We look for an effective hole mass of 0.189 mₑ, within 0.020 mₑ, among 14 crystals of three elements. Each candidate gets its own PBEsol+SOC calculation in GPAW 26.7.0. Structure relaxation was done separately, with PBEsol.

Below are the candidates with their minimum direct gap, taken from earlier calculations.

```
candidate  structure  minimum direct gap (eV)
AlBAs2         P-4m2                     0.47
Si3SnC4        P-43m                     1.73
KSnP          P6_3mc                     0.91
ZrSiC2           R3m                     0.93
ZrSi2C3       P6_3mc                     0.58
Na2PdC2        P-3m1                     0.77
InBN2           P3m1                     0.80
Al2InSb3        P3m1                     0.39
TiSi2C3       P6_3mc                     1.09
Al3As2P         Imm2                     1.46
TiGeO4         I-4m2                     2.65
GaAlN2           R3m                     2.75
GaAlP2           R3m                     1.82
GaBN2           P3m1                     3.38
```

Among crystals of three elements, those with a larger minimum direct gap mostly have a larger effective hole mass. We use this trend to choose the next candidate.

KSnP is calculated first and gives 0.386 mₑ. Too high. Next comes AlBAs2, whose minimum direct gap is smaller at 0.47 eV. Its result is 0.212 mₑ. The last two results, joined by a straight line, suggest a minimum direct gap of about 0.41 eV. Next is Al2InSb3, whose minimum direct gap of 0.39 eV comes nearest. It gives 0.072 mₑ. The search ends without a match. The results so far and the search rule place the wanted minimum direct gap between 0.39 eV and 0.47 eV. None of the untried candidates falls in that range. The closest result was 0.212 mₑ, for AlBAs2.